Pressure required for a target lattice parameter b in Al7Cu (C2/m)

The question was at which pressure the lattice parameter b of Al7Cu (C2/m) reached 5.61 Å, within 0.01 Å. It was answered with MACE-MPA-0 calculations in MACE 0.3.16. Runs were available for 0, 1.5, 3 and 6 GPa, and only for these.

The first run, at 0 GPa, gave 5.65 Å. 1.5 GPa was run next and gave 5.61 Å. It lay on the side indicated by physics, since pressure usually shortens the lattice parameters and the value so far had been too high. The search ended here, since the result was within the tolerance.